Selecting among crystals that contain selenium by maximum zone-centre phonon frequency without LO shift

The task is to find, among 12 crystals that contain selenium, a crystal whose maximum zone-centre phonon frequency without LO shift is 198.78 cm⁻¹ within 3.00 cm⁻¹. Each candidate is calculated in turn with MACE-MPA-0, using MACE. Table: mean nearest-neighbour distance for each candidate, taken from earlier calculations.

```
candidate,mean nearest-neighbour distance (Å)
Cd5PbSe4S2 (Cm),2.66
Sr2Zr2TeSe5 (Amm2),2.82
ScTaPb2Se6 (Fm-3m),2.75
EuTlSeS (R3m),2.99
Ca2MgSe3 (Immm),2.86
KLiNb2Se6 (R32),2.64
InMo4Se8 (F-43m),2.52
YInGeSe4 (I-4m2),2.82
MgCdSe2 (P3m1),2.63
Ta2Se5 (Cmmm),2.50
CaIn2Se4 (I-42m),2.67
Ti2SnPbSe6 (P4/mmm),2.68
```

The choice of candidate rests on a trend from earlier results for crystals that contain selenium. Those with a larger mean nearest-neighbour distance mostly show a lower maximum zone-centre phonon frequency without LO shift. For the first candidate, Ta2Se5, the result is 208.65 cm⁻¹. This is too high, so the next candidate has a larger mean nearest-neighbour distance: InMo4Se8, at 2.52 Å. It gives 290.67 cm⁻¹. The rule of thumb fails for InMo4Se8, whose result moved away from the target. The mean nearest-neighbour distance is therefore not the only thing that counts. Since the result lies above the target, we turn to a crystal with a larger mean nearest-neighbour distance, namely Sr2Zr2TeSe5 at 2.82 Å. It gives 230.07 cm⁻¹. Linear estimate for the mean nearest-neighbour distance: about 2.97 Å. The nearest remaining candidate, EuTlSeS at 2.99 Å, gives 176.98 cm⁻¹. The value falls short of the target. A crystal with a smaller mean nearest-neighbour distance is next, Ca2MgSe3 with 2.86 Å, and it gives 197.93 cm⁻¹. That meets the tolerance. The search ends here after five runs.